**Tuning the minimum direct gap of Ga2Cd2O5 (P-3m1) by pressure**

Which pressure gives Ga2Cd2O5 (P-3m1) a minimum direct gap of 0.869 eV, within 0.004 eV? Runs with rev-vdW-DF2 in Quantum ESPRESSO settle it. Runs can be done only at 0, 2, 4 and 6 GPa.

A first calculation at 0 GPa yields 0.858 eV.
Since the first run, at an extreme setting, came out too low, the search can only move in one direction. 2 GPa is next and yields 0.877 eV.
Neither 0 GPa nor 2 GPa, two neighbouring settings, gives a result within the tolerance, although 0.869 eV lies between their results. 2 GPa comes closest with 0.877 eV. The interpolated setting is about 1.2 GPa.